Out of 12 tin-doped crystals, we wanted the one whose maximum gap near the Fermi level is 0.93 eV, give or take 0.10 eV. Each candidate was calculated in turn with PBEsol, using VASP.

Previous calculations provide the distance to the site's neighbours of all candidates, as follows:

```
candidate	crystal structure	defect	mean distance to neighbours (Å)
InF3	R-3c	Sn-doped, cell of 32 atoms	2.07
AlIn3As2P2	Cmm2	Sn-doped, cell of 32 atoms	2.69
Al2AsP	R3m	Sn-doped, +1.2% biaxial strain in the (0001) plane, cell of 28 atoms	2.60
AlGaIn2O6	P-6m2	Sn-doped, cell of 30 atoms	2.12
GaAlN2	Pmn2_1	Sn-doped, cell of 32 atoms	2.12
Zn2SiGeP4	I-4	Sn-doped, cell of 32 atoms	2.48
Bi2Sb2Te5Se	–	Sn-doped, sheet, cell of 20 atoms	3.04
BN	zinc blende	Sn-doped, cell of 54 atoms	1.89
MnGeO3	R-3	Sn-doped, cell of 40 atoms	2.07
NbVO5	Pnma	Sn-doped, cell of 28 atoms	1.91
GaAlP2	R3m	Sn-doped, +4.5% biaxial strain in the (0001) plane, cell of 28 atoms	2.62
Ba2SiO4	Pnma	Sn-doped, cell of 28 atoms	1.95
```

The choice is guided by earlier results for tin-doped crystals: in those, a larger distance to the site's neighbours mostly came with a smaller maximum gap near the Fermi level.

The search begins with Sn-doped Bi2Sb2Te5Se. Its maximum gap near the Fermi level is 0.46 eV. Since the value falls short, the next candidate is Sn-doped AlIn3As2P2, whose distance to the site's neighbours of 2.69 Å is smaller. The result is 0.24 eV. This time the rule of thumb failed: Sn-doped AlIn3As2P2 ended up further from the target. Clearly there is more to it than the distance to the site's neighbours, but the search continues. Since the value falls short, the next candidate is Sn-doped Al2AsP, whose distance to the site's neighbours of 2.60 Å is smaller. The result is 0.86 eV. That is close enough to 0.93 eV, so the search stops with this crystal.